To find the strain along [100] under uniaxial stress at which Ca2TaAlO6 (I4/m) has a mean nearest-neighbour distance of 2.033 Å (within 0.001 Å), I ran a series of SevenNet-l3i5 calculations with SevenNet 0.13.0. Only -3, -2, -1 and 0 % are available as settings for the runs.

A first calculation at -2 % comes out at 2.025 Å. The value so far is too low, and since stretching a crystal usually moves its atoms apart, the next setting to try is -1 %, which gives 2.029 Å. Following a linear estimate based on the last two runs, the target lies near 0.0 %. The nearest available choice, 0 %, gives 2.033 Å. This is close enough to the target of 2.033 Å, and the search ends after three runs.